Finding the pressure that gives Si2GeN4 (R3m) a wanted minimum direct gap

We want the minimum direct gap of Si2GeN4 (R3m) to be 2.87 eV, within 0.01 eV, and vary the pressure to get there. The calculations use TPSS in VASP. The available settings are 0, 4, 8 and 16 GPa. Runs at other values are not possible.

We start at 0 GPa and obtain 2.74 eV.

First run: extreme setting, value too low. Only the settings on one side remain, so 4 GPa comes next. Result: 2.81 eV.

A linear estimate through the two latest runs points to about 7.4 GPa. Taking the nearest setting, 8 GPa, we obtain 2.87 eV.

That is close enough to the target 2.87 eV, and the search ends after three runs.